Crystals of four elements screened for a target volume per atom

Which of 9 crystals of four elements has a volume per atom of 31.595 Å³, within 0.700 Å³? The volume per atom is calculated for one candidate at a time, with PET-MAD-S 1.6+D3(BJ) in UPET. The table below lists the candidates together with their mean atomic mass, which is already known.

```
candidate   structure  mean atomic mass (u)
Cu2HgSnTe4       Fmm2                119.60
Al3GaAs3P         R3m                 50.80
GeSnSe2S2        P3m1                 68.90
Cd2SiGeAs4        I-4                 78.15
YSc2InN4        I-4m2                 43.71
ZnPbTeSe          R3m                119.79
Sc3Al4GaN8       R-3m                 26.54
W3MoSe2S6        Imm2                 83.15
AlGa2In3N6         Cm                 49.58
```

For crystals of four elements, earlier results indicate that a higher mean atomic mass mostly goes with a larger volume per atom, and the choice of candidates is guided by this.

For GeSnSe2S2, taken first, the result is 22.790 Å³. The value is below the target, which points to a higher mean atomic mass. Accordingly, Cu2HgSnTe4 (mean atomic mass 119.60 u) is calculated and gives 29.825 Å³. The result falls short of the target. The next candidate therefore has a higher mean atomic mass: ZnPbTeSe (119.79 u), which gives 31.846 Å³. With this value the target of 31.595 Å³ is met within the tolerance, and this crystal is taken as the one sought.